The aim here is to find the strain along [010] under uniaxial stress at which the density of TiSi2 (Fddd) equals 4.011 g/cm³ to within 0.005 g/cm³. The calculations use PET-OMat-S as implemented in UPET 0.3.1. Calculations are available only at -1, 0, +1 and +2 %.

The initial run is made at −1 % and gives 4.106 g/cm³. So far the value is too high. It is known that stretching a crystal usually lowers its density. The next run accordingly used +1 % and obtained 4.041 g/cm³.

A straight line through the previous two results crosses the target at about +1.9 %. Taking the nearest available setting, +2 %, yields 4.009 g/cm³. This lies within the tolerance, and the search ends after three runs.